# Tuning the mean nearest-neighbour distance of Si2GeC (P-4m2) through the biaxial strain in the (001) plane

Using LDA in SIESTA, we look for the biaxial strain in the (001) plane that brings the mean nearest-neighbour distance of Si2GeC (P-4m2) to 2.046 Å, within 0.002 Å. What we have to work with is a fixed set of settings, namely -2, -1, 0, +1 and +2 %.

Our opening run at 0 % yields 2.056 Å. The value so far is too high, and since stretching a crystal usually moves its atoms apart, the next setting to try is -2 %, which gives 2.036 Å. The linear estimate from the last two runs is about -1.0 %. We take -1 %, as close as we can get, which gives 2.046 Å. That is within the tolerance of the target, so the search stops here.